**Finding a crystal with a chosen formation energy among crystals of space group P4/mmm**

The formation energy of 15 crystals of space group P4/mmm is to be calculated with PBE in Quantum ESPRESSO, one candidate at a time, until one meets -1.9784 eV/atom within 0.1000 eV/atom.

Earlier calculations provide the mean nearest-neighbour distance for every candidate, as summarised below.

```
candidate   mean nearest-neighbour distance (Å)
ZrCrRu2                                   2.689
CoIrSi2                                   2.461
HfNbO4                                    2.178
Mn2FeSiC                                  2.019
YTaPb2O6                                  2.205
YCoPb5                                    3.035
Ba2TaFeO6                                 2.161
Mn2FeCo9                                  2.497
HfV3                                      2.663
TiPtSi2                                   2.675
MnNi9Pt2                                  2.545
HfPbSO2                                   2.342
FeCoNi5Pt                                 2.512
Sr3HfTi2O9                                2.141
ScAlBi2O6                                 2.080
```

Previous results for crystals of space group P4/mmm suggest that their formation energy mostly rises with the mean nearest-neighbour distance, being higher where the mean nearest-neighbour distance is larger. This relation guided which candidates were tried.

The first candidate is HfNbO4, whose formation energy comes out as -2.8173 eV/atom. The value falls short of the target, so the next candidate has a larger mean nearest-neighbour distance. This is CoIrSi2, with 2.461 Å, and it gives -0.3343 eV/atom. Following a linear estimate of about 2.274 Å for the mean nearest-neighbour distance, we choose HfPbSO2, the closest remaining candidate at 2.342 Å, and obtain -1.9724 eV/atom. That places it within the tolerance, and the search concludes after three runs.